Which of the 11 films with (11-20) faces has an ionisation energy of 6.24 eV, within 0.05 eV? We calculate the ionisation energy of one candidate after another with LDA in the unnamed code.

The following table gives the band gap of every candidate, as found in earlier calculations.

```
candidate,crystal structure,film,band gap (eV)
Al4C3(11-20),R-3m,5.0 Å,0.235
Si3GeSnC3(11-20),P3m1,6.7 Å,0.376
InCuPI(11-20),R3m,18.6 Å,0.762
GaInSbAs(11-20),R3m,8.5 Å,0.736
Na2BrCl(11-20),R-3m,8.0 Å,3.882
AlGaBiAs(11-20),R3m,12.6 Å,0.285
Hg2AsI(11-20),R3m,8.9 Å,1.155
Li3Sb(11-20),P6_3/mmc,11.4 Å,0.671
NaYAsBr(11-20),R3m,8.2 Å,1.523
In4As3N(11-20),R3m,4.1 Å,1.480
BP(11-20),wurtzite,6.3 Å,1.232
```

For films with (11-20) faces, earlier results indicate that the band gap and the ionisation energy mostly rise together, with a larger band gap going with a higher ionisation energy. We let this guide the search. We start with In4As3N(11-20) and obtain an ionisation energy of 5.48 eV. The value is too low. A larger band gap should help, so we take Na2BrCl(11-20), whose band gap is 3.882 eV, and obtain 6.27 eV. The search is thus finished after two runs, since this crystal is the one we set out to find.